We look for the pressure at which GaBN2 (Aem2) has a band gap of 2.564 eV. A deviation of up to 0.001 eV is accepted. Each run is a rev-vdW-DF2 calculation with VASP. The list of possible settings is fixed: 0, 1, 2 and 4 GPa. Runs at other settings are not possible.

At 0 GPa, the first calculation gives 2.568 eV. Run one sat at the edge of the available settings. The value it gave was too high. So the search can only move one way from here. Next up is 1 GPa, which gives 2.567 eV. A straight line through the last two points hits the target near 4.0 GPa. Running at 4 GPa, the closest setting, gives 2.373 eV. The runs at 1 GPa and 4 GPa lie on either side of the target. A run at 2 GPa, between them, gives 2.564 eV. That is within the tolerance of the target. The search ends here.